Here the biaxial strain in the (110) plane is varied until the volume per atom of SrRuO3 (I4/mcm) comes to 12.15 Å³, allowing 0.01 Å³ either way. Each run is a PBEsol calculation in VASP. The set of settings is fixed at 0, +0.5, +1 and +1.5 %, and runs outside that set are not possible.

The first calculation is at 0 % and yields 11.92 Å³. So far the result is too low, and because stretching a crystal usually gives it more volume, the search moves to +0.5 %. That run gives 11.99 Å³. Drawing a straight line through the last two points puts the target near +1.64 %. I used +1.5 %, the closest available setting, and got 12.15 Å³. This result is close enough to 12.15 Å³, and the search ends after three runs.

The full list of runs, in the order they were carried out, is below.

```
strain (%)  volume per atom (Å³)
0                          11.92
0.5                        11.99
1.5                        12.15
```